The question to be answered is at which biaxial strain in the (110) plane the Young's modulus of SiC (zinc blende) reaches 426 GPa, within 2 GPa. It is answered by calculations with PBEsol in Quantum ESPRESSO. The settings at which a calculation may be performed are restricted to 0, +1, +2 and +3 %.

A starting value of 438 GPa is obtained at 0 %. The value from the first run, made at a limiting setting, is too high. The search is thus confined to one side, and +2 % is tried next, giving 412 GPa.

If the last two points are joined by a straight line, the target is met at roughly +0.9 %. At +1 %, the nearest setting that can be used, the result is 426 GPa. This meets the target: at +1 %, the value is 426 GPa.